For GaInAs2 (P3m1), the biaxial strain in the (0001) plane giving an in-plane stress of 1.402 GPa within 0.200 GPa is sought by calculation (PBEsol, the unnamed code). The calculations can be done at -1.6, -0.8, +0.8 and +1.6 % and at no other settings.

The first calculation, at +1.6 %, yields 1.937 GPa.

Current value: too high. Since more stretching needs more tensile stress, the next setting is +0.8 %. Result: 1.010 GPa. +0.8 % and +1.6 % are adjacent settings. The target 1.402 GPa lies between their results, but neither is within tolerance. Closest: +0.8 %, with 1.010 GPa. Linear interpolation between the two reaches the target at about +1.14 %.